Here we search among 11 crystals of space group I-4 for a band gap of 0.883 eV. A result within 0.100 eV counts as a match. We calculate the candidates one after another with PBEsol in Quantum ESPRESSO.

Before we begin, it helps to look at the volume per atom of each candidate. The values come from earlier calculations and are shown below.

| candidate | volume per atom (Å³) |
|---|---|
| BaSrW2O8 | 15.5 |
| HfZn4SiO8 | 12.4 |
| MgAg2SiS4 | 21.1 |
| ZrHfSiGeO8 | 10.0 |
| ZnGa2Te4 | 29.4 |
| ScHf2TaO8 | 10.8 |
| LiZnPO4 | 11.8 |
| CdHgSnS4 | 24.6 |
| BaW2PbO8 | 15.7 |
| Zn2GaPN4 | 10.6 |
| YAlGa2N4 | 12.5 |

When we choose among the candidates, a pattern from earlier results helps. In crystals of space group I-4, those with a larger volume per atom mostly have a smaller band gap.

First we take HfZn4SiO8, for which the band gap is 2.417 eV. The result is above the target. Moving to a larger volume per atom leads to MgAg2SiS4, whose volume per atom is 21.1 Å³. The calculation gives 1.704 eV. To bring the value down, a crystal with a larger volume per atom is needed. CdHgSnS4, with a volume per atom of 24.6 Å³, gives 0.903 eV. Because this result is within the tolerance, this crystal is the one we were looking for.